Which of 10 crystals that contain antimony has a band gap of 1.185 eV, within 0.030 eV? The band gap is calculated with PBE0 in VASP 6.6.1, one candidate at a time. Structures were not relaxed with the method used here but earlier, with r2SCAN. The following table gives the mean atomic mass, which is known in advance for all candidates:

```
candidate,structure,mean atomic mass (u)
Ga3InSb4,Amm2,101.38
AlGa3Sb2As2,Pmm2,78.69
AlGaIn3Sb5,R3m,105.00
CdSiSbAs,I2_12_12_1,84.29
Al4InSb5,R3m,83.15
Zn2Sn2Sb3P,C2,95.55
Ca2AuSb,Heusler,99.72
GaB2SbP2,P3m1,45.84
Ga4SbP3,Amm2,61.70
AlIn5Sb6,Cm,110.97
```

Among crystals that contain antimony, earlier results show that a higher mean atomic mass mostly goes with a smaller band gap. We use this to choose the next candidate.

Starting with AlGa3Sb2As2, the result is 1.680 eV.

Too high. A higher mean atomic mass is needed, so Ca2AuSb (99.72 u) is next, giving 1.194 eV.

The search among the candidates therefore ends with this crystal, whose result lies within the tolerance.